## Finding a crystal with a target minimum direct gap among crystals that contain phosphorus

The aim is to find, among 14 crystals that contain phosphorus, a crystal whose minimum direct gap is 1.833 eV to within 0.060 eV. The minimum direct gap was computed with SCAN in GPAW 26.7.0, one candidate at a time. All structures were taken from an earlier relaxation with r2SCAN. For all candidates, the mean atomic mass is already known. The values are given in the following table.

```
candidate          mean atomic mass (u)
Ga3In3As5P (Pmm2)                    80
Al3GaP4 (Cm)                         34
Al6AsP5 (C222)                       33
GaBP2 (P3m1)                         36
Ga3AsP2 (I-4m2)                      58
Ga6AsP5 (C222)                       54
GaP (P4_2/mnm)                       50
In6AsP5 (C222)                       77
Ga2InAs2P (Imm2)                     73
Al5AsP4 (Cm)                         33
Al2Ga3InP6 (P3m1)                    47
In5AsP4 (Cm)                         77
Al4In2As3P3 (Cm)                     55
Ag3SiP7 (P2_1/m)                     52
```

For crystals that contain phosphorus, earlier results indicate that the minimum direct gap is mostly smaller where the mean atomic mass is higher. The choice of candidates follows this trend. We started with Ag3SiP7, which gives 0.675 eV. The value lies below the target. A crystal with a lower mean atomic mass is therefore next: Al6AsP5, whose mean atomic mass is 33 u. It gives 1.865 eV. This crystal is the one we were looking for, and the search ends here.